Finding a target mean nearest-neighbour distance for ZnCdTeSe (R3m) by varying the thickness of a film with (11-20) faces

Using PBE in the unnamed plane-wave code, we calculate the mean nearest-neighbour distance of ZnCdTeSe (R3m) at several settings of the thickness of a film with (11-20) faces, looking for the one that gives 2.548 Å within 0.001 Å. Runs are available at 6.6, 10.9, 15.3 and 19.7 Å and at no other settings.

A first calculation at 6.6 Å yields 2.536 Å. The value from the first run, made at the end of the range, is too low. The remaining settings all lie on one side, so 10.9 Å comes next. It yields 2.548 Å. This lies within the tolerance, so we are done.